To find the biaxial strain in the (001) plane that gives PdPt (P4/mmm) a volume per atom of 14.72 Å³ (within 0.01 Å³), I ran GPAW 26.7.0 with PBEsol at several settings. We can only run it at -1.5, -1, -0.5 and 0 %.

First I tried -1.5 %. The result was 14.63 Å³.

We are too low at this point. It is known that stretching a crystal usually gives it more volume. That points to -0.5 %, which gives 14.72 Å³. This lies within the tolerance of the target. The search took two runs.